We seek the pressure at which the lattice parameter c of InAuTeSe (P3m1) equals 7.2598 Å to within 0.0300 Å. The calculations use PBE as implemented in Quantum ESPRESSO. Runs are limited to 0, 2, 4, 6 and 8 GPa, and no intermediate settings are available.

The first run, at 2 GPa, gives 7.1727 Å.

So far the value is too low. It is known that pressure usually shortens the lattice parameters. The search therefore moves to 0 GPa, which gives 7.3392 Å.

No setting meets the tolerance. The target of 7.2598 Å lies between the results for the neighbouring settings 0 GPa and 2 GPa, but neither is close enough. The closer of the two is 0 GPa, with 7.3392 Å, and a straight line between the two results reaches the target at about 1.0 GPa.